Search over strain along the line at right angles to a shortest lattice vector under uniaxial stress for a target mean nearest-neighbour distance of Hf2TiSe6 (single layer)

The task was to determine at which strain along the line at right angles to a shortest lattice vector under uniaxial stress Hf2TiSe6 (single layer) has a mean nearest-neighbour distance of 2.5793 Å to within 0.0007 Å. I answered it with PBEsol runs in GPAW. My runs are restricted to a fixed set of settings, namely -2, -1, 0, +1 and +2 %.

I started at 0 % and obtained 2.5851 Å. The value so far is too high. Since stretching a crystal usually moves its atoms apart, I moved to -1 %, which gave 2.5816 Å.

A straight line through the last two runs reaches the target at about -1.7 %. The nearest available setting is -2 %, which gave 2.5780 Å. I found no setting that gives 2.5793 Å within the tolerance. The settings -2 % and -1 % are adjacent, and their results lie on either side of the target without reaching it. Of the two, -2 % comes closest with 2.5780 Å. Interpolating linearly, the target would be reached at about -1.6 %.